This problem asks for the biaxial strain in the (010) plane that brings the mean nearest-neighbour distance of Zr3HfO8 (Pmm2) to 2.072 Å, within 0.001 Å. Each run is a PBE calculation in VASP. Only the settings 0, +1, +2 and +3 % are available for the runs.

Starting at 0 %, the calculation gives 2.074 Å. The first run, at the extreme setting, gave a value that was too high, which leaves only one direction open. The run at +2 % comes next and yields 2.064 Å.

With the target bracketed by the runs at 0 % and +2 %, the next setting is +1 %, which lies in between. It yields 2.069 Å. The search ends without a setting that reaches 2.072 Å within the tolerance. Between the neighbouring settings 0 % and +1 % the target is crossed, but neither result is close enough. Of the two, 0 % comes closest with 2.074 Å. Interpolating linearly gives about +0.4 %.